### Dependence of the volume per atom of Cr5B3 (I4/mcm) on strain along [001] under uniaxial stress

A search was made for the strain along [001] under uniaxial stress that brought the volume per atom of Cr5B3 (I4/mcm) to 8.85 Å³, within 0.01 Å³, using calculations with PET-OMAD-S in UPET. The calculations were restricted to -3.6, -2.4, -1.2 and 0 %, and no other settings were available.

The first run, at 0 %, gave 8.93 Å³. The current value was too high, and because stretching a crystal usually gives it more volume, the search turned to the side this implied. At −2.4 % the result was 8.83 Å³.

The results at −2.4 % and 0 % bracketed the target. A run at −1.2 %, which lay between them, gave 8.88 Å³. The search therefore found no suitable setting. Of the two neighbouring settings −2.4 % and −1.2 %, whose results lay on either side of the target of 8.85 Å³, −2.4 % was closer, with 8.83 Å³. Linear interpolation gave an estimate of about −1.9 %.